At which number of layers does MgCl2 (R-3m) reach an electron affinity of 2.821 eV, within 0.010 eV? This is determined by calculations with LDA in GPAW 26.7.0. Before the property calculations, each structure was relaxed with PBE+D3(BJ). No runs are provided outside the set 1, 2, 3 and 4 layers.

The search starts at 2 layers, which gives 2.754 eV.
Too low. To find the direction, the next run is made at 1 layer, giving 2.582 eV.
The last step moved away from the target. The next run is on the other side, at 4 layers, and gives 2.856 eV.
Target bracketed by 2 layers and 4 layers. Next run at 3 layers: 2.819 eV.
This value meets the target within the tolerance, and the search is finished after four runs.